To find which of 12 films that contain bismuth has a work function of 4.119 eV within 0.050 eV, we run PBEsol calculations in GPAW, one candidate at a time. The table below summarizes what earlier calculations give for the mean nearest-neighbour distance of each candidate.

\begin{tabular}{lrrr}
\hline
candidate & crystal structure & film & mean nearest-neighbour distance (Å) \\
\hline
CuAuBi(100) & P4/nmm & 6.3 Å & 2.679 \\
CuAuSnBi(11-20) & P3m1 & 6.5 Å & 2.674 \\
InCoAuBi(010) & Pmn2\_1 & 7.1 Å & 2.625 \\
SrZrBi2(11-20) & R-3m & 6.5 Å & 3.032 \\
In2BiTe3(10-10) & P-3m1 & 7.7 Å & 2.993 \\
ZnBi(001) & Pbca & 12.4 Å & 2.644 \\
Na3Bi(110) & Fm-3m & 10.7 Å & 3.184 \\
ScBi(001) & rock salt & 8.9 Å & 2.914 \\
GaBi(110) & zinc blende & 6.7 Å & 2.736 \\
MgCuBi(110) & half-Heusler & 6.7 Å & 2.667 \\
NbBiTe4(110) & Imma & 11.4 Å & 2.764 \\
BaLiBi(11-20) & P-6m2 & 7.3 Å & 2.951 \\
\hline
\end{tabular}

Among films that contain bismuth, earlier results indicate that the mean nearest-neighbour distance and the work function tend to move in opposite directions. This is used to guide the choice. We begin with GaBi(110), whose work function comes out as 4.332 eV. The last result is too high, which points to a crystal with a larger mean nearest-neighbour distance. For NbBiTe4(110), with 2.764 Å, we get 4.989 eV. The outcome for NbBiTe4(110) runs against the rule of thumb, so the mean nearest-neighbour distance cannot be all that matters. We proceed with the remaining candidates. With the result above the target, we try SrZrBi2(11-20), whose mean nearest-neighbour distance of 3.032 Å is larger. Its result is 3.613 eV. The last two results, joined by a straight line, suggest a mean nearest-neighbour distance of about 2.933 Å. The closest remaining match is BaLiBi(11-20), with 2.951 Å, giving 3.212 eV. Here the trend fails: BaLiBi(11-20) lands further from the target, so factors other than the mean nearest-neighbour distance must play a part. The search goes on. Since the result is below the target, the next candidate should have a smaller mean nearest-neighbour distance. We pick ScBi(001) (2.914 Å), which gives 4.085 eV. So this crystal is the one sought, found in five runs.